**Setting the volume per atom of BaCaTi2O6 (P4/mmm) by means of biaxial strain in the (110) plane**

The task is to find the biaxial strain in the (110) plane at which the volume per atom of BaCaTi2O6 (P4/mmm) reaches 12.069 Å³, within 0.020 Å³. Calculations with PBE in CP2K 2026.2 answer this. Calculations are available only at -2.4, -1.6, -0.8 and 0 %.

The starting point is 0 %. There the value is 12.482 Å³. A result that is too high calls for a change of setting. The change is chosen because stretching a crystal usually gives it more volume. -1.6 % is taken next. It yields 12.202 Å³. By a straight line through the last two results, the target lies at about -2.36 %. Of the available settings, -2.4 % is nearest. It yields 12.063 Å³. This value is close enough to the target. The search is complete.